### Tuning the mean nearest-neighbour distance of AlCuI4 (single layer) through the biaxial strain in its plane

To find the biaxial strain in its plane at which AlCuI4 (single layer) attains a mean nearest-neighbour distance of 2.780 Å, within 0.001 Å, we performed a series of PBE calculations with VASP 6.6.1. Since runs are possible only at -0.5, 0, +0.5 and +1 %, the answer is restricted to these values.

At 0 %, the initial run gives 2.777 Å. It is known that stretching a crystal usually moves its atoms apart. As the current result was too low, this pointed to +1 % as the next setting, and the run there gave 2.784 Å. From a linear estimate through the previous two runs, the target should lie at about +0.43 %. The closest setting that can be used is +0.5 %, and it gives 2.780 Å. This is close enough to the target of 2.780 Å to fall within the tolerance, which ended the search.